Runs with SCC-DFTB in DFTB+ were used to locate the pressure at which the band gap of Si (R-3) equals 0.75 eV to within 0.01 eV. The set of possible settings is fixed: 0, 2.5, 5 and 7.5 GPa.

The first run, at 0 GPa, gives 0.66 eV. The opening run was at the limit of the settings and gave too low a value. All other settings are therefore on the same side, and 5 GPa came next. It returned 0.82 eV. The straight line through the two most recent points crosses the target at about 2.8 GPa. Running at 2.5 GPa, the nearest option, gives 0.75 eV. That meets the target within the tolerance, and the search ends there.